Using SevenNet 0.13.0 and SevenNet-0, a series of runs was performed on Mn3Ni3AsP2 (P-6) to locate the biaxial strain in the (0001) plane at which its in-plane stress equals 2.7 GPa within 0.6 GPa. Runs can be carried out at -2.4, -1.2, +1.2 and +2.4 % and at no other settings.

At +2.4 %, the initial calculation yields 4.7 GPa. So far the value is too high. It is known that more stretching needs more tensile stress. The search therefore continues with -1.2 %, and the result is -3.2 GPa.

A linear estimate from the last two results places the target near +1.5 %, so the next run is made at +1.2 %, yielding 2.6 GPa. The tolerance is satisfied with this run, which concludes the search after three runs.